Finding a target minimum direct gap among crystals of space group Pnma

Among 8 crystals of space group Pnma, which one has a minimum direct gap of 3.19 eV (within 0.10 eV)? We compute candidates singly with LDA in VASP. The structures come from a prior relaxation with PBE+D3(BJ). The mean atomic mass is known beforehand for every candidate, as the table shows.

| candidate | mean atomic mass (u) |
|---|---|
| BiClO | 86.8 |
| Bi2S3 | 102.8 |
| Sb2Te3 | 125.3 |
| GeF2 | 36.9 |
| BiSeCl | 107.8 |
| Sb2Se3 | 96.1 |
| WTeSe | 130.1 |
| BiSCl | 92.2 |

Earlier results on crystals of space group Pnma guide the search. In that group, crystals whose mean atomic mass is higher mostly have a smaller minimum direct gap. BiSeCl comes first. Its minimum direct gap is 1.59 eV. We need a lower mean atomic mass and take BiClO, with 86.8 u. It returns 3.20 eV. With this the target 3.19 eV is reached, and this crystal is our answer. The search uses two runs.